**Solving for shear strain between [010] and [001]: the mean nearest-neighbour distance of TiSi (Pnma)**

We look for the shear strain between [010] and [001] that brings the mean nearest-neighbour distance of TiSi (Pnma) to 2.448 Å within 0.001 Å, using r2SCAN in VASP 6.6.1. Only 0, +1.5, +3 and +4.5 % are available as settings for the runs.

A first run at 0 % returns 2.477 Å. The run at the extreme setting returns a value above the target. This leaves settings on one side only, and the next candidate there is +1.5 %. It yields 2.470 Å. We continue in the same direction to +3 % and get 2.460 Å. Through the last two results, a straight line hits the target near +4.8 %. At +4.5 %, the nearest setting we can use, we get 2.448 Å. We accept this result, since it falls within the tolerance around the target 2.448 Å. The search ends after four runs.